The search covers 10 crystals of space group Pm. For each candidate, MACE calculates the Debye temperature with MACE-MPA-0. The target is 298.59 K, with a tolerance of 7.00 K. For all candidates, the mean atomic mass is known in advance. It is listed in the following table.

\begin{tabular}{lr}
\hline
candidate & mean atomic mass (u) \\
\hline
Ni2Ru2Si3Ge & 60 \\
Sc4GaInN6 & 37 \\
La3Lu4YO12 & 70 \\
Y2Ti4AgAuO12 & 43 \\
PdPt3Si2Ge2 & 112 \\
Ca4SeS3O12 & 26 \\
LuYSc2O6 & 45 \\
CoIr5Si2Ge & 128 \\
NiPd3Pt2Si3 & 95 \\
ZrHf2NiSi4 & 77 \\
\hline
\end{tabular}

Among crystals of space group Pm, a higher mean atomic mass mostly goes with a lower Debye temperature. The search uses this to choose the next candidate.

1. Candidate one is ZrHf2NiSi4. It yields 357.77 K.
2. The target is lower than this result. The next choice is PdPt3Si2Ge2, whose mean atomic mass is higher, at 112 u. It gives 280.78 K.
3. The linear estimate through the last two points is a mean atomic mass of about 104 u. No remaining candidate matches it exactly. NiPd3Pt2Si3 is nearest, at 95 u, and gives 293.69 K.

This crystal is the one that was looked for. The search ends here.